At which biaxial strain in the (001) plane does the density of CdSiAs2 (I-42d) come to 4.922 g/cm³, within 0.006 g/cm³? This is determined below with PBE+D3(BJ) in CP2K. The settings considered here are restricted to 0, +1.5, +3 and +4.5 %.

The search is begun at 0 %, where 5.014 g/cm³ is found. It is known that stretching a crystal usually lowers its density. With the current value too high, the calculation was therefore repeated at +3 %, which yielded 4.925 g/cm³. With this value, the target of 4.922 g/cm³ is met within the tolerance, so the search was ended after two runs.